Goal: find one of 9 crystals that contain tantalum with a formation energy of -0.29 eV/atom, within 0.05 eV/atom. Candidates are calculated one by one with PBE in Quantum ESPRESSO 7.5. The mean atomic mass is already known for each candidate:

| candidate | structure | mean atomic mass (u) |
|---|---|---|
| Ta5WC6 | Cmmm | 96.7 |
| TaNb2N3 | Cm | 68.1 |
| Ta3Nb2C5 | I4/mmm | 78.9 |
| TaAlO4 | P-4m2 | 45.3 |
| La2TaNbN4 | P-6m2 | 76.0 |
| TiTaAlC | R3m | 67.0 |
| HfTi2TaN4 | P3m1 | 63.9 |
| Ti7TaSiC3 | Cm | 48.3 |
| Ta2W2Mo | I4mm | 165.1 |

For crystals that contain tantalum, earlier results link the two properties. Those with a higher mean atomic mass mostly have a higher formation energy. The next candidate is chosen on this basis.

The first candidate is TaAlO4. Its formation energy comes out as -2.70 eV/atom. Too low. We pick a candidate with a higher mean atomic mass, Ta2W2Mo (165.1 u). The result is -0.13 eV/atom. This is too high. So a crystal with a lower mean atomic mass is next: Ta3Nb2C5, with 78.9 u. It gives -0.64 eV/atom. The result is below the target. Next is Ta5WC6, whose mean atomic mass is higher, at 96.7 u. It gives -0.52 eV/atom. After four runs, the search stopped without a hit. The expected range for the mean atomic mass is 96.7 u to 165.1 u. This follows from the results and the rule used to pick candidates. No untried candidate is inside this range. The best result was -0.13 eV/atom, for Ta2W2Mo.